At what biaxial strain in the (001) plane does the mean nearest-neighbour distance of In6IrSi2O8 (Fm-3m) come to 1.996 Å, within a tolerance of 0.001 Å? This is settled by calculations at the SevenNet-0 level in SevenNet. Calculations are, however, available only at -3.6, -2.4, -1.2 and 0 %, so the answer must be drawn from these settings alone.

At -2.4 %, the calculation yields 1.992 Å.

-1.2 % is the setting taken next. The reasoning is straightforward: the value is at present too low, and stretching a crystal usually moves its atoms apart. At -1.2 % the calculation gives 1.996 Å.

This agrees with the target of 1.996 Å to within the tolerance, and the search ends after two runs.